## The band gap of crystals that contain phosphorus: looking for a match

One at a time, 8 crystals that contain phosphorus are examined with SCAN in GPAW 26.7.0 to find a crystal whose band gap comes to 0.69 eV, within 0.07 eV. The geometries were not optimised in these calculations but taken from an earlier relaxation with r2SCAN. The table below gives the known mean atomic mass of every candidate.

```
candidate  structure  mean atomic mass (u)
Al5AsP4          I-4                 33.37
Ga2CuPS2       I-4m2                 49.68
In3AsP2        I-4m2                 80.22
Zn3P2          Pn-3m                 51.62
Ag3SnP7       P2_1/m                 59.92
Ga3AsP2        I-4m2                 57.67
InP        rock salt                 72.90
Al3AsP2        I-4m2                 36.30
```

Among crystals that contain phosphorus, previous calculations indicate that a higher mean atomic mass usually goes with a smaller band gap. This trend informs which candidate to examine next.

1. The search starts with Zn3P2, which gives 0.00 eV.
2. The result falls short of the target, and the search turns to a lower mean atomic mass. The choice is Al3AsP2, at 36.30 u, which yields 1.81 eV.
3. Linear estimation gives a mean atomic mass of about 45.78 u for the target. Among the candidates left, Ga2CuPS2 lies nearest at 49.68 u, and its result is 0.74 eV.

That matches the target of 0.69 eV, so this crystal is the one being looked for.